Here are 11 crystals that contain selenium. We want one whose minimum direct gap comes to 1.3 eV, within 0.1 eV. Candidates are calculated one after another with LAK in VASP 6.6.1. These calculations start from structures relaxed with PBE+D3(BJ).

For every candidate, the mean atomic mass is already known:

| candidate | mean atomic mass (u) |
|---|---|
| Ga2SeS (P6_3mc) | 63 |
| ZrSn4Se10 (P-3m1) | 90 |
| BiSb3Te3Se3 (Pm) | 119 |
| SiSn3Se8 (P-3m1) | 85 |
| Sb2Te2Se (R3m) | 116 |
| ZrSnSeS3 (P3m1) | 64 |
| HfPtSe4 (P2/m) | 115 |
| Mo2SeS3 (P2_1/m) | 61 |
| BiAsTeSe2 (R3m) | 114 |
| PtSnSe2S2 (Pm) | 89 |
| ZrSn3Se4S4 (P3m1) | 74 |

For crystals that contain selenium, the mean atomic mass and the minimum direct gap tend to move in opposite directions. Earlier results show that a higher mean atomic mass mostly means a smaller minimum direct gap. The search follows that hint. First up is Ga2SeS, with a result of 2.0 eV. That is too high, so the next candidate should have a higher mean atomic mass. The choice is ZrSn4Se10, whose mean atomic mass is 90 u. It gives 1.3 eV. This crystal matches 1.3 eV closely enough. The search is over.